The biaxial strain in the (0001) plane at which MgCd2S3 (P3m1) reaches a given band gap

The task is to find the biaxial strain in the (0001) plane at which MgCd2S3 (P3m1) has a band gap of 1.29 eV, within 0.01 eV. The runs use PBEsol in ABINIT 10.8.3. The calculations can be done at 0, +1.2, +2.4 and +3.6 % and at no other setting.

The search begins at 0 %, with a result of 1.48 eV. The first run used a setting at one end of the range. Its result was too high. Only settings on one side remain. The next run uses +2.4 % and gives 1.39 eV. Right direction, too short a step. So +3.6 % is next. Result: 1.28 eV. The target was 1.29 eV. This result is within the tolerance, so the search ends.